### Looking among crystals of three elements for a given minimum direct gap

The target is a minimum direct gap of 3.17 eV, within 0.20 eV, and the candidates are 10 crystals of three elements. Calculations with mBJ in VASP 6.6.1 are run for one of them at a time. The crystal structures were relaxed beforehand with PBEsol. For every candidate we already have the mean atomic mass, and the table gives it.

```
candidate,mean atomic mass (u)
MgGa2O4 (Imma),32.5
ZrHfO4 (P2_1/c),55.6
HfSiO4 (C2/m),45.1
BaCu2O2 (I4_1/amd),59.3
Si3SnO8 (C2),27.6
BaSb2O6 (P-31m),53.0
SiBi12O20 (I23),86.5
AlGa3O6 (Cm),33.2
AlIn3O6 (Cm),46.7
HgPbS2 (P3m1),118.0
```

Earlier results for crystals of three elements show that those with a higher mean atomic mass mostly have a smaller minimum direct gap, and this guides the choice. First we calculate BaCu2O2 and obtain 1.59 eV. The value falls short, so we go to MgGa2O4, whose mean atomic mass of 32.5 u is lower. We obtain 4.94 eV. Treating the last two results as lying on a straight line, we expect the target near a mean atomic mass of 46.7 u. We take AlIn3O6, whose mean atomic mass of 46.7 u is closest, and get 3.08 eV. So this is the crystal in question, and no further candidates need to be checked.